Searching among crystals of space group Cm for a target Young's modulus

In this section I try to find which of 9 crystals of space group Cm has a Young's modulus of 250.8 GPa to within 6.0 GPa, calculating the Young's modulus of one candidate after another with SevenNet-0 in SevenNet 0.13.0.

The table below gives the mean nearest-neighbour distance for each candidate, taken from earlier calculations.

```
candidate	mean nearest-neighbour distance (Å)
Al2CuPt	2.5371
Si3Ge8Sn3	2.4903
HfTa5Si3C3	2.2740
Cd3Pb3Te3Se2S	2.9443
In3SbAs2	2.7135
Si5C7	1.7192
AlGaIn6N8	2.0533
Al2Ga2Sb3As	2.5860
Mg4TeSe3	2.6259
```

Since earlier results for crystals of space group Cm show that a larger mean nearest-neighbour distance generally comes with a lower Young's modulus, this was used as a guide in the search.

The first calculation was done for Al2CuPt, and the result is 77.9 GPa. As this is too low, a crystal with a smaller mean nearest-neighbour distance was needed, so Si5C7 (mean nearest-neighbour distance of 1.7192 Å) came next and gave 249.1 GPa. This is close enough to the target of 250.8 GPa, so this crystal is the one that was sought, found after two runs.